## Picking one of the crystals that contain zirconium to match an effective electron mass

Calculations with PBE in VASP 6.6.1, done one candidate at a time, were used to find which of 13 crystals that contain zirconium has an effective electron mass of 0.26 mₑ, within 0.02 mₑ.

Each candidate already has a calculated band gap from earlier work. These are the values:

```
candidate             band gap (eV)
ZrHfO4 (P-4m2)                 4.26
MgZrB2O6 (R-3)                 4.23
ZrGeO4 (P-4m2)                 0.95
Zr3HfSi2N8 (Pm)                1.85
Sr4Zr2SnPbO12 (P4/m)           1.72
ZrHf3S8 (Pmm2)                 0.75
ZrSi7C8 (R3m)                  0.90
Ba2CaZrHf2O9 (Amm2)            3.44
Sr3ZrSn2O9 (Cmmm)              2.30
Zr2GeO6 (C222)                 4.50
Sr7CaZr8O24 (Pm-3m)            3.31
Mg2ZrTiO6 (Fm-3m)              1.06
Ba2SrZr3O9 (Amm2)              3.23
```

Previous results for crystals that contain zirconium say that a larger band gap mostly means a larger effective electron mass, at least within this group. The search relies on that.

1. Starting with Zr2GeO6, the effective electron mass comes out as 0.70 mₑ.
2. Since the value is too high, a smaller band gap is needed. Sr7CaZr8O24, with 3.31 eV, gives 0.51 mₑ.
3. Linear estimate from the last two points: band gap about 1.74 eV. Nearest candidate left: Sr4Zr2SnPbO12 at 1.72 eV. Result: 0.38 mₑ.
4. Too high. Moving to a smaller band gap, I ran Mg2ZrTiO6 (band gap 1.06 eV) and got 0.27 mₑ.

This crystal meets the target within the tolerance. Total: four runs.